This part asks at which pressure the lattice parameter c of GaInO3 (C2/m) comes to 6.616 Å, with a tolerance of 0.007 Å. To answer this, calculations were run with PBEsol in VASP 6.6.1. It should be kept in mind that runs are possible only at 0, 2, 4, 6 and 8 GPa.

A first run is made at 6 GPa, and it gives 6.650 Å.

Because pressure usually shortens the lattice parameters, and the value at this point is too high, it makes sense to move to 8 GPa. This run gave 6.620 Å.

This meets the target of 6.616 Å within the tolerance, and the search ends.